Calculations with MACE-MPA-0 (MACE) are used to find the share of In replaced by Sc that brings the density of GaIn3O6 (R3) to 5.6 g/cm³, within 0.2 g/cm³. Calculations are available only at the following settings: 0, 33.3, 66.7 and 100 %.

An initial run at 33.3 % gives 6.1 g/cm³.

Since the value is too high and its dependence on the setting is unknown, a second point at 100 % is calculated: 4.3 g/cm³.

A straight line through the last two runs reaches the target at about 52 %. The nearest available setting, 66.7 %, gives 5.2 g/cm³.

The search ends without a match. Adjacent settings 33.3 % and 66.7 % bracket the target of 5.6 g/cm³, yet both results fall outside the tolerance. The nearest result is 5.2 g/cm³, from 66.7 %, and a straight line between the two reaches the target near 52 %.